**Finding the shear strain between [010] and [001] that gives Pd4Ir4Si7Ge (Pm) a target mean nearest-neighbour distance**

The mean nearest-neighbour distance of Pd4Ir4Si7Ge (Pm) should come to 2.4236 Å, within 0.0004 Å. I search over the shear strain between [010] and [001], with PBE in VASP. I can only run the calculation at 0, +1.5, +3 and +4.5 %.

I begin with +4.5 % and get 2.4198 Å. I started at one end of the available settings and the value was too low. Every remaining setting lies on one side. With +1.5 % the value is 2.4263 Å. A straight line through the last two runs reaches the target at about +2.7 %. The nearest setting available is +3 %, which gives 2.4235 Å. This is close enough to 2.4236 Å. The search ends after three runs.